# Finding the biaxial strain in the (010) plane that gives SnSiO4 (Cmmm) a chosen density

The question here is which biaxial strain in the (010) plane brings the density of SnSiO4 (Cmmm) to 5.59 g/cm³, with a tolerance of 0.02 g/cm³. The runs were done with MACE-MPA-0 in MACE. Runs are possible only at the following settings: -1.2, 0, +1.2 and +2.4 %.

Our first run is at 0 %. It yields 5.71 g/cm³. Our value is too high. It is known that stretching a crystal usually lowers its density. Following that, we try +2.4 % and obtain 5.48 g/cm³.

A straight line through the last two runs reaches the target at about +1.3 %. The nearest available setting is +1.2 %, which gives 5.59 g/cm³. That is close enough to the target of 5.59 g/cm³, and the search stops.